## Finding a target minimum direct gap among crystals of two elements

Sought is a crystal among 12 crystals of two elements whose minimum direct gap is 3.89 eV (within 0.20 eV). Candidates are calculated one after the other with RS-DDH, using VASP. Prior to these calculations, the structures were relaxed with r2SCAN.

Already available for all candidates is the mean atomic mass, as listed below.

| candidate | structure | mean atomic mass (u) |
|---|---|---|
| TiO2 | C2/m | 26.6 |
| HfO2 | Pnma | 70.2 |
| Ga2O3 | R-3c | 37.5 |
| AlSb | P4_2/mnm | 74.4 |
| SnO2 | C2/m | 50.2 |
| AlAs | P4_2/mnm | 51.0 |
| HfS2 | Pca2_1 | 80.9 |
| GaP | wurtzite | 50.3 |
| ZrO2 | C2/m | 41.1 |
| Cu2O | Pn-3m | 47.7 |
| TiO2 | Pbca | 26.6 |
| GaS | Pnnm | 50.9 |

Previous calculations on crystals of two elements mostly show a smaller minimum direct gap for those with a higher mean atomic mass. The search was guided accordingly. AlAs is calculated first, and its minimum direct gap comes out as 2.24 eV. With the result below the target, Ga2O3 is calculated next, as its mean atomic mass of 37.5 u is lower. This yields 5.60 eV. Fitting a straight line to the last two results gives a mean atomic mass of about 44.4 u. So ZrO2 is next, at 41.1 u. Its result is 7.08 eV. The rule of thumb is not followed by ZrO2, whose result lies further from the target. Other factors than the mean atomic mass must play a part, and the search is continued. Since the value is too high, a higher mean atomic mass is looked for. GaS (50.9 u) is chosen and gives 3.10 eV. The linear estimate from the last two results is a mean atomic mass of about 49.0 u. The remaining candidate nearest to that is SnO2, at 50.2 u, and it gave 3.77 eV. This crystal is therefore the one that was sought, and the search ends after five runs.